## Screening of crystals of four elements for a target shear modulus

Among 12 crystals of four elements, a crystal with a shear modulus of 15.6 GPa (tolerance 2.0 GPa) is sought. Candidates are calculated one after the other with PET-OMAD-S using UPET 0.3.1.

Values of the mean nearest-neighbour distance are available for all candidates from earlier calculations. They are set out in the following table.

| candidate | mean nearest-neighbour distance (Å) |
|---|---|
| Mg2Cd4Te3Se3 (P3m1) | 2.67 |
| MgZn2CdTe4 (Pm) | 2.68 |
| AlGa4As2P3 (Cm) | 2.38 |
| MgCd3Te2S2 (P3m1) | 2.59 |
| Al2B6AsP7 (P3m1) | 2.03 |
| Be5CdTe3S3 (P3m1) | 2.25 |
| Li4Mg4Bi3As (P-43m) | 2.79 |
| YScInN3 (I4mm) | 2.26 |
| Al2GaIn2P5 (Cm) | 2.40 |
| AlIn3Sb2P2 (Pmm2) | 2.58 |
| Sc3Al3Ga2As8 (Cmm2) | 2.49 |
| Na6AsPSe8 (P-4) | 2.54 |

The choice is guided by earlier results for crystals of four elements, in which the shear modulus is mostly lower where the mean nearest-neighbour distance is larger. The search is begun with Be5CdTe3S3, for which 32.2 GPa is obtained. The value exceeds the target. Next, AlGa4As2P3 is chosen for its larger mean nearest-neighbour distance (2.38 Å), and 41.5 GPa is obtained. With AlGa4As2P3, the distance to the target increases, so the mean nearest-neighbour distance cannot be the only relevant quantity. The search is carried on. As the value lies above the target, AlIn3Sb2P2 is selected, having a larger mean nearest-neighbour distance of 2.58 Å. It gives 23.5 GPa. A straight line through the last two results puts the target at a mean nearest-neighbour distance of about 2.67 Å. Of the candidates left, Mg2Cd4Te3Se3 comes nearest, at 2.67 Å. It gives 12.9 GPa. As the value lies below the target, MgCd3Te2S2 is selected, having a smaller mean nearest-neighbour distance of 2.59 Å. It gives 14.7 GPa. This is the crystal that was sought, and the search ends after five runs.